## Screening single layers for a given electron affinity

We search 14 single layers for an electron affinity of 4.044 eV, within 0.200 eV, calculating one candidate after another with r2SCAN+D3(BJ) as implemented in the unnamed plane-wave code. The band gap of every candidate is already known from earlier calculations. The table below collects these values.

| candidate | band gap (eV) |
|---|---|
| BiBrO | 2.881 |
| Bi2Se3 | 1.499 |
| TiSn3SeS7 | 0.817 |
| LaYI2O2 | 4.125 |
| MgSn2O3 | 2.501 |
| AlHO2 | 5.076 |
| MoSeS | 1.679 |
| WMoTe2S2 | 1.222 |
| LiHO | 4.727 |
| SiBiTe3 | 1.741 |
| AsSe2 | 2.032 |
| SiSbTe3 | 1.341 |
| In2Bi2Sb2Te9 | 0.512 |
| WSeS | 1.827 |

Among single layers, earlier results indicate that the band gap and the electron affinity tend to move in opposite directions. This is used to guide the choice. Starting with LaYI2O2, the calculation gives 2.557 eV. The last result is too low, which points to a crystal with a smaller band gap. For MgSn2O3, with 2.501 eV, we get 2.580 eV. With the result below the target, we try TiSn3SeS7, whose band gap of 0.817 eV is smaller. Its result is 5.957 eV. A linear estimate from the last two results points to a band gap near 1.771 eV. The nearest remaining candidate is SiBiTe3, at 1.741 eV, which yields 3.764 eV. A linear estimate through the two most recent results gives a band gap of about 1.623 eV. Of the candidates still available, MoSeS lies nearest at 1.679 eV, and its result is 4.124 eV. That makes it the crystal the search was after, and it ends after five runs.